# Screening of crystals of three elements for volume per atom

This memo describes a search among 13 crystals of three elements for one with a volume per atom of 8.6 Å³, within 0.5 Å³. Candidates are calculated one by one with WC in Quantum ESPRESSO. The mean atomic mass of each candidate is already known and is listed below.

```
candidate,mean atomic mass (u)
YNiSb (half-Heusler),89.79
BaTaO3 (cubic perovskite),73.26
NaBC (P6_3/mmc),15.27
AlCo2Ag (P-6m2),63.18
ZrCoBi (half-Heusler),119.71
Li2InPd (F-43m),58.78
Na2Cd3Te4 (P-43m),99.29
B2PN (Pmc2_1),16.65
TaVN (P4/nmm),81.97
YNiC2 (Amm2),42.91
Mg2ZnO3 (Immm),27.00
AlFe2Mo (Heusler),58.66
GaAlSb2 (P4/mmm),85.06
```

The selection relies on a trend seen in earlier results for crystals of three elements: those with a higher mean atomic mass mostly have a larger volume per atom.

Starting with BaTaO3, the calculation yields a volume per atom of 13.5 Å³. Since the result exceeds the target, the next candidate should have a lower mean atomic mass. This is AlFe2Mo (58.66 u), which gives 12.1 Å³. A linear estimate from the last two results places the target near a mean atomic mass of 22.16 u. The closest remaining candidate is Mg2ZnO3, at 27.00 u. Its result is 9.5 Å³. Using a linear estimate from the last two results, the target corresponds to a mean atomic mass of about 16.04 u. B2PN is closest with 16.65 u, and its calculation yields 8.6 Å³. The search is therefore complete, with this crystal as the result after four runs.